The band gap of InP (zinc blende) should come to 0.413 eV, within 0.006 eV. I searched for the shear strain between [110] and [001] that does this, using WC in Elk 10.4.9. Before these runs, the structures were relaxed with a different method, r2SCAN. The calculations can only be done at 0, +1.2, +2.4 and +3.6 %, so those are the values to pick from.

At 0 %, the result was 0.454 eV. My first run was at an end of the range. The value came out too high. That leaves settings on one side only, so I moved to +1.2 %. It gives 0.415 eV. This lies within the tolerance of the target. The search took two runs.